## Search of point defects in crystals that contain molybdenum for a crystal of given maximum gap near the Fermi level

Which of 10 point defects in crystals that contain molybdenum has a maximum gap near the Fermi level of 0.308 eV, within 0.010 eV? I calculate the maximum gap near the Fermi level one candidate at a time with r2SCAN+D3(BJ) in GPAW.

Known distances to the site's neighbours from earlier calculations, one per candidate:

\begin{tabular}{lrrr}
\hline
candidate & crystal structure & defect & mean distance to neighbours (Å) \\
\hline
MoSeS & P-3m1 & Te-doped, cell of 36 atoms & 2.68 \\
MoSe2 & P6\_3/mmc & 12.5\% In & 2.67 \\
Mo2Se3S & P3m1 & Br-doped, cell of 24 atoms & 2.64 \\
WMoSe2S2 & Pm & 25\% P & 2.40 \\
WMoTe2Se2 & P3m1 & Nb-doped, cell of 24 atoms & 2.66 \\
Mo4Se7S & R3m & I-doped, cell of 24 atoms & 2.82 \\
WMo3S8 & Imm2 & Nb-doped, cell of 24 atoms & 2.43 \\
Mo2TeS3 & P3m1 & Nb-doped, cell of 24 atoms & 2.46 \\
WMoS4 & P-6m2 & 25\% Cl & 2.56 \\
MoS2 & P6\_3/mmc & 12.5\% Cu & 2.41 \\
\hline
\end{tabular}

I rely on a trend from earlier results for point defects in crystals that contain molybdenum: those whose distance to the site's neighbours is larger mostly have a maximum gap near the Fermi level that is larger.

I start with Br-doped Mo2Se3S, which gives 0.597 eV.

The result is above the target. Next is WMoSe2S2 with 25% P, whose distance to the site's neighbours is smaller at 2.40 Å. It gives 0.230 eV.

The linear estimate from the last two runs is a distance to the site's neighbours near 2.45 Å. The closest remaining candidate is Nb-doped Mo2TeS3, at 2.46 Å. It gives 0.393 eV.

Drawing a straight line through the last two points, I expect the target at a distance to the site's neighbours of roughly 2.43 Å. I pick Nb-doped WMo3S8 (2.43 Å) and get 0.448 eV.

Nb-doped WMo3S8 moved the result further from the target, so the distance to the site's neighbours alone is not a reliable guide. Since the value lies above the target, the search picks MoS2 with 12.5% Cu, whose distance to the site's neighbours of 2.41 Å is smaller. It gives 0.305 eV.

This is the crystal I was looking for, so the search ends here.